Target: volume per atom of ScN (rock salt) equal to 11.728 Å³ (tolerance 0.050 Å³). Varied: biaxial strain in the (001) plane. Method: PBE, Quantum ESPRESSO. Calculations are available only at -3, -1.5, 0, +1.5 and +3 %.

At 0 %, the first calculation yields 11.470 Å³.

Value so far: too low. Physically, stretching a crystal usually gives it more volume. The search therefore moves to +3 %, with the result 11.983 Å³.

A straight line through the last two runs reaches the target at about +1.5 %. The nearest available setting is +1.5 %, which gives 11.723 Å³.

This value meets the target within the tolerance, and the search is finished after three runs.